Selecting from crystals that contain silicon by band gap

Problem: which of the 14 crystals that contain silicon has a band gap of 1.04 eV, to within 0.10 eV? The band gap is calculated with HSEsol in VASP, one candidate at a time. The crystal structures had previously been relaxed with PBE+D3(BJ). The candidates are listed below with their mean atomic mass, which is known beforehand.

```
candidate   structure  mean atomic mass (u)
SiPbP2           P3m1                  74.3
Hg6Si2O7         C2/m                  91.4
SiGeS4          P-4m2                  38.2
SiPbCS            R3m                  69.8
TiSiS4          P-4m2                  34.0
SiS2        CdI2 type                  30.7
SiSnS4          P-4m2                  45.8
Cr2SiGeTe6         R3                  97.0
SiPbSb2           R3m                 119.7
SiSnSb2           R3m                  97.6
SiPbS4          P-4m2                  60.6
SiS2             Pa-3                  30.7
SiS2             Ibam                  30.7
SiSeS            P3m1                  46.4
```

Among crystals that contain silicon, a higher mean atomic mass has mostly gone with a smaller band gap in earlier results, and we use this to choose. Starting with SiPbP2, the calculated band gap is 0.69 eV. The value is too low. Moving to a lower mean atomic mass, SiPbCS (69.8 u) gives 1.06 eV. This is the crystal we were looking for, so the search ends here.